**Finding the right biaxial strain in the (001) plane for a target in-plane stress in Zn2Fe3Co3C2 (P4mm)**

For Zn2Fe3Co3C2 (P4mm), I searched for the biaxial strain in the (001) plane that sets its in-plane stress to -5.0 GPa, within 1.0 GPa, using PBEsol in VASP. Only the following settings could be computed: -2, -1, +1 and +2 %.

The first calculation, at +1 %, comes out at 5.1 GPa.
So far the value was too high. It is well established that more stretching needs more tensile stress, so the next setting to try was -1 %, and it gave -5.7 GPa.
Since this is within the tolerance, there was no need for another run.
If I interpolate between my runs, the value should be exactly -5.0 GPa near -0.87 %.